This search looked for a crystal among 13 films with (010) faces that contain sulfur whose ionisation energy was 5.4 eV to within 0.1 eV. Each candidate was calculated separately with PBE in GPAW. Values of band gap for each candidate, taken from earlier calculations, were as follows.

| candidate | crystal structure | film | band gap (eV) |
|---|---|---|---|
| Pb5Se2S3(010) | Immm | 12.2 Å | 1.2 |
| Ag2GeS3(010) | Cmc2_1 | 10.6 Å | 0.9 |
| Zn4Te2SeS(010) | Cm | 10.4 Å | 1.7 |
| NaBiS2(010) | Fdd2 | 8.8 Å | 1.2 |
| Zn4TeSeS2(010) | Cm | 10.1 Å | 1.9 |
| SbAsTe2S(010) | C2/m | 8.1 Å | 1.0 |
| AlAgSeS(010) | Cc | 8.3 Å | 1.8 |
| BiSI(010) | Pnma | 4.2 Å | 1.9 |
| Zn6Se5S(010) | Cm | 12.1 Å | 1.7 |
| Pb5SeS4(010) | C2/m | 6.4 Å | 0.1 |
| Na2Bi2TeS3(010) | Cm | 6.3 Å | 0.5 |
| ZnCd2Te2S(010) | Cm | 6.6 Å | 1.7 |
| ZrHfSO3(010) | – | 10 Å, S at the surface | 2.4 |

Candidates were picked using a trend seen in earlier results for films with (010) faces that contain sulfur, where those with a larger band gap mostly showed a higher ionisation energy.

Starting with BiSI(010), the result was 6.3 eV. The value was too high. The search moved to a smaller band gap with Pb5Se2S3(010) (1.2 eV), which gave 4.5 eV. Since the last result fell short of the target, AlAgSeS(010) was tried next, as its band gap of 1.8 eV was larger. It gave 5.7 eV. Being too high, the value called for a crystal with a smaller band gap. Zn4Te2SeS(010), at 1.7 eV, was chosen and gave 5.5 eV. The tolerance was met with this crystal, and the search ended.